### Matching a wanted density within crystals that contain hafnium

Target: density of 7.3 g/cm³ ± 0.2 g/cm³ among 9 crystals that contain hafnium. Candidates are calculated one by one with PBEsol in GPAW. The table lists the mean atomic mass, known beforehand, for each candidate.

```
candidate                  mean atomic mass (u)
ZrHfWC (P-6m2)                           116.39
Hf3Rh3SiGe2 (P-6)                        113.06
Hf2TiGeO8 (P2)                            50.46
HfTiNb2Si8 (P2)                           53.07
HfTi2SiO8 (Pmmm)                          35.86
HfIn2N3 (Immm)                            75.03
CsHfF3 (cubic perovskite)                 73.68
ZrHfPb2O6 (R3m)                           78.01
ZrHfTiSiO8 (I-4m2)                        39.47
```

The choice of candidates follows a trend seen earlier for crystals that contain hafnium. Those with a higher mean atomic mass mostly have a higher density.

1. Hf2TiGeO8 is calculated first and gives 6.7 g/cm³.
2. To bring the value up, HfTiNb2Si8 is chosen for its higher mean atomic mass (53.07 u). Result: 6.0 g/cm³.
3. The result for HfTiNb2Si8 moved away from the target, against the rule of thumb. Mean atomic mass is not all that counts. The search continues. To bring the value up, CsHfF3 is chosen for its higher mean atomic mass (73.68 u). Result: 7.2 g/cm³.

Result for CsHfF3: 7.2 g/cm³, which meets the target.